## Crystals that contain aluminium: selection by Debye temperature

One of 10 crystals that contain aluminium is to be found whose Debye temperature is 483 K, to within 10 K. HSE06 calculations in the unnamed plane-wave code treat one candidate at a time. The mean nearest-neighbour distance of each candidate is known from earlier calculations and listed below.

\begin{tabular}{lrr}
\hline
candidate & structure & mean nearest-neighbour distance (Å) \\
\hline
Al4Ni3Pt & Cmmm & 2.5088 \\
NbAl5Ir2 & I4/mmm & 2.5857 \\
Ta2AlRu3 & P4/mmm & 2.6655 \\
Ta2Al3Rh & P6\_3/mmc & 2.6091 \\
AlIrO4 & I4\_1md & 1.8738 \\
Al2CoNi & Heusler & 2.4914 \\
Hf2AlN & R-3m & 2.4146 \\
Ti2AlMo & P4/mmm & 2.7217 \\
Mn2Al & I4/mmm & 2.3754 \\
Al3Ni4Ge & Im-3m & 2.4836 \\
\hline
\end{tabular}

Guide: among crystals that contain aluminium, earlier results link a larger mean nearest-neighbour distance with a lower Debye temperature in most cases.

1. Ti2AlMo is calculated first and gives 430 K.
2. To raise the result, the next crystal has a smaller mean nearest-neighbour distance: Ta2Al3Rh, 2.6091 Å, giving 455 K.
3. The last two results give a linear estimate of about 2.4830 Å for the mean nearest-neighbour distance. Among the rest, Al3Ni4Ge (2.4836 Å) is nearest. It gives 480 K.

The search is over: this is the crystal sought. Total: three runs.